# Finding the strain along [001] under uniaxial stress that gives BaZrN2 (P4/nmm) the wanted volume per atom

Question: at which strain along [001] under uniaxial stress does BaZrN2 (P4/nmm) reach a volume per atom of 18.225 Å³, to within 0.020 Å³? The answer comes from HSE06 calculations run in VASP 6.6.1. The available runs cover -1.5, 0, +1.5 and +3 %, and nothing in between or beyond.

Starting at 0 %, we get 18.092 Å³.

So far the result is too low. We know that stretching a crystal usually gives it more volume, so the search moves to +1.5 %. That run gives 18.220 Å³. This is close enough to the target of 18.225 Å³, and the search ends after two runs.